Which pressure gives AlB3N4 (Imm2) a density of 2.488 g/cm³, within 0.007 g/cm³? Runs with PBE+D3 in CP2K settle it. The search is limited to 0, 0.5, 1 and 2 GPa, as runs at other settings are not possible.

The first run, at 1 GPa, gives 2.427 g/cm³. The value so far is too low. Since pressure raises the density, the next setting is 2 GPa. It gives 2.489 g/cm³.

The result lies within the tolerance, so no further run is needed. Between the runs, the target of 2.488 g/cm³ lies at about 1.984 GPa.